## Shear strain between [110] and [001] needed for a chosen mean nearest-neighbour distance in BP (zinc blende)

This search finds the shear strain between [110] and [001] for which the mean nearest-neighbour distance of BP (zinc blende) equals 1.955 Å within 0.001 Å. Calculations: r2SCAN+D4, VASP 6.6.1. Calculations exist for 0, +1.5, +3 and +4.5 % and for no other settings.

A first calculation at +4.5 % returns 1.928 Å.

After a first run at the end of the range that came out too low, only one direction is left. +3 % gives 1.937 Å.

The linear estimate is about 0.0 %. We use 0 %, the nearest setting, and obtain 1.956 Å.

That matches 1.955 Å within the tolerance, and the search is done.